For SiGe (P-3m1), the strain along [0001] under uniaxial stress is varied until the volume per atom equals 21.613 Å³ within 0.030 Å³. Each run uses rSCAN in VASP. The available settings are restricted to 0, +1.2, +2.4 and +3.6 %.

Run 1 is made at 0 %. Result: 21.415 Å³. The current value is too low. Since stretching a crystal usually gives it more volume, the next run moves to +1.2 %, which gives 21.610 Å³. The result matches 21.613 Å³ within the tolerance. The search ends here.